Adjustment of share of Te replaced by Se toward a set mean nearest-neighbour distance for TaVTe8 (P422)

The aim was to find the share of Te replaced by Se at which the mean nearest-neighbour distance of TaVTe8 (P422) reached 2.7065 Å, within 0.0080 Å. Calculations with PET-OMat-S in UPET were used. Runs were possible only at 0, 37.5, 50, 87.5 and 100 %.

The search started at 87.5 %, which gave 2.6284 Å. The value was below the target. With a single run the direction was unknown, so a second run followed at 50 %, giving 2.7063 Å. This was within the tolerance, and the search for 2.7065 Å ended after two runs.